At which strain along [001] under uniaxial stress does TaNbV2O8 (Immm) have a volume per atom of 11.154 Å³, within 0.009 Å³? To find out, we run PBE calculations in VASP at several settings. Here the available settings are -0.8, 0, +0.8 and +1.6 %, and results exist for no others.

The search opens with a run at 0 %, which gives 11.218 Å³. We know that stretching a crystal usually gives it more volume. With the value so far too high, this tells us to continue with -0.8 %, and that run yields 11.158 Å³. This meets the target of 11.154 Å³ within the tolerance, which ends the search.